The question is which of 9 films that contain indium has a surface energy of 0.44 J/m² to within 0.03 J/m². The surface energy is obtained candidate by candidate from PBEsol calculations in the unnamed code.

The following table gives the mean nearest-neighbour distance of every candidate, as found in earlier calculations.

| candidate | crystal structure | film | mean nearest-neighbour distance (Å) |
|---|---|---|---|
| AlGaIn4As6(010) | Cm | 18.9 Å | 2.516 |
| In5As3N2(11-20) | R3m | 7.9 Å | 2.316 |
| AlInO3(10-10) | P6_3/mmc | 8.5 Å | 1.905 |
| In4CuAg(100) | I422 | 6.8 Å | 2.722 |
| In3Sn(010) | Cm | 8.3 Å | 2.854 |
| ScGaIn2N4(11-20) | R-3m | 8.0 Å | 2.129 |
| ScAl2InO6(010) | P2_1/c | 5.1 Å | 1.788 |
| GaInO3(0001) | R-3 | 18.8 Å | 1.986 |
| AlGa3InP5(11-20) | R3m | 5.9 Å | 2.356 |

Earlier results for films that contain indium show that those with a larger mean nearest-neighbour distance mostly have a lower surface energy, and we use this to guide the choice of the next candidate. For the first candidate, ScGaIn2N4(11-20), the calculation gives 1.95 J/m². The value is too high. A larger mean nearest-neighbour distance should help, so we take In3Sn(010), whose mean nearest-neighbour distance is 2.854 Å, and obtain 0.26 J/m². Taking the last two results as points on a straight line places the target at a mean nearest-neighbour distance near 2.777 Å. With 2.722 Å, In4CuAg(100) is the nearest remaining candidate. It gives 0.65 J/m². After three runs, the search stops without finding the crystal it was meant to find. The rule behind the search and the values obtained so far place the wanted mean nearest-neighbour distance between 2.722 Å and 2.854 Å, but no remaining candidate has a mean nearest-neighbour distance in that range. Of the crystals computed, In3Sn(010) came closest, with 0.26 J/m².